Finding the biaxial strain in the (0001) plane that gives Sb2TeSeS (R3m) the wanted minimum direct gap

This page tracks a search: what biaxial strain in the (0001) plane brings the minimum direct gap of Sb2TeSeS (R3m) to 0.871 eV, to within 0.009 eV? The calculations use GLLB-SC in GPAW. A relaxation with PBE+D3(BJ) provides the crystal structures for these calculations. We can run the calculations only at -0.75, 0, +0.75 and +1.5 %.

The first run, at −0.75 %, gives 0.924 eV. Our first run sits at an extreme setting, and its value comes out too high. Only settings on one side remain, so we try +0.75 % next, which gives 0.849 eV.

From the last two runs, a linear estimate gives about +0.31 %. The nearest setting we can use is 0 %, and it gives 0.894 eV. Our runs at 0 % and +0.75 % enclose 0.871 eV, but both miss it by more than the tolerance, and no setting lies between them. We therefore report +0.75 % as the closest, with 0.849 eV. A linear estimate places 0.871 eV at about +0.38 %.